For Ba2SnO4 (I4/mmm), the volume per atom depends on the biaxial strain in the (001) plane. The aim is to find the setting that gives 15.868 Å³ within a tolerance of 0.030 Å³, and PBEsol calculations in the unnamed plane-wave code are used for this. The settings at which a calculation may be performed are restricted to -1.6, -0.8, 0, +0.8 and +1.6 %.

A first run is made at +1.6 %, and a value of 16.535 Å³ is obtained. It is known that stretching a crystal usually gives it more volume. With the current value too high, the setting is therefore moved to +0.8 %, and 16.365 Å³ is obtained. From a linear estimate based on the last two results, the target should be reached near −1.54 %. The run is therefore made at −1.6 %, the closest setting available, and 15.867 Å³ is obtained. The result agrees with the target within the tolerance, so the search is stopped after three runs.